# A target mean nearest-neighbour distance among crystals of three elements

Goal: among 17 crystals of three elements, one with a mean nearest-neighbour distance of 2.46 Å, within 0.04 Å. The mean nearest-neighbour distance is calculated per candidate with PET-OMat-S in UPET. For guidance we use the mean atomic mass, which is known for all candidates:

```
candidate	structure	mean atomic mass (u)
BaZrO3	P6_3/mmc	55.3
Cd2SnTe3	I4/mmm	121.1
Zr3W2Si3	P6_3/mcm	90.7
Hf2NiRu	Cmmm	129.2
Mg2HgTe3	P3m1	105.3
Fe3SiSn	R3m	62.9
HfPbO3	cubic perovskite	86.7
InSbTe3	Cc	123.9
AgAuPb6	R-3m	193.5
ScNi2Si2	I4/mmm	43.7
CdAuSn2	P-3m1	136.7
LiNiO2	I4_1/amd	24.4
Al3GaSe4	I-42m	58.3
ZrCoAs	half-Heusler	75.0
LuAl6Cu6	Immm	55.2
Ni2BC	Amm2	35.1
TiRh2W	P4/mmm	109.4
```

Among crystals of three elements, a higher mean atomic mass has mostly gone with a larger mean nearest-neighbour distance in earlier results. The search uses this to choose candidates.

1. For AgAuPb6, the first candidate, the calculation gives 3.22 Å.
2. This is too high, so the next candidate has a lower mean atomic mass: Mg2HgTe3, with 105.3 u. It gives 2.83 Å.
3. We need a lower value and therefore a lower mean atomic mass. The next candidate, Fe3SiSn (62.9 u), yields 2.48 Å.

The search ends with this crystal, which meets the target after three runs.